We search 9 crystals of 5 elements for a formation energy of −0.45 eV/atom within 0.07 eV/atom, calculating each candidate separately with MACE-MPA-0 in MACE 0.3.16.

The following table lists the volume per atom for each candidate, taken from earlier calculations.

| candidate | volume per atom (Å³) |
|---|---|
| KBaTiNbO6 (F-43m) | 13.2 |
| Zn4Hg4TeSe3S4 (P3m1) | 26.1 |
| AlGa3InAs4P (Cm) | 24.1 |
| ZrHf2Si2GeN8 (C2) | 12.3 |
| Cd2Pb2Te2SeS (Pm) | 32.9 |
| SrZrRuPbO6 (I-4) | 13.6 |
| NaLi2Ga3Se3S3 (P31m) | 19.0 |
| HfSiGePbO8 (P2) | 10.9 |
| Zr4Ta4SiCN4 (C222) | 14.0 |

Earlier results for crystals of 5 elements show that those with a larger volume per atom mostly have a higher formation energy. This guides the choice among the candidates. The first candidate is KBaTiNbO6, with a formation energy of −2.90 eV/atom. Since the value is too low, we move to a larger volume per atom and calculate Cd2Pb2Te2SeS (32.9 Å³), which yields −0.41 eV/atom. With this result inside the tolerance, the search is complete.